## Search over strain along [0001] under uniaxial stress for the density of CoPd (WC type)

This section finds, by r2SCAN calculations in VASP, the strain along [0001] under uniaxial stress at which the density of CoPd (WC type) comes within 0.008 g/cm³ of 10.433 g/cm³. Calculations are available only at -1.5, -0.75, 0, +0.75 and +1.5 %.

The search begins at 0 % with a result of 10.473 g/cm³. It is known that stretching a crystal usually lowers its density. As the value so far is too high, the search continued with +1.5 %. The result was 10.395 g/cm³. A straight line through the last two runs reaches the target at about +0.77 %. The nearest available setting is +0.75 %, which gives 10.434 g/cm³. The run at +0.75 % gives 10.434 g/cm³, which is within tolerance. The search is complete.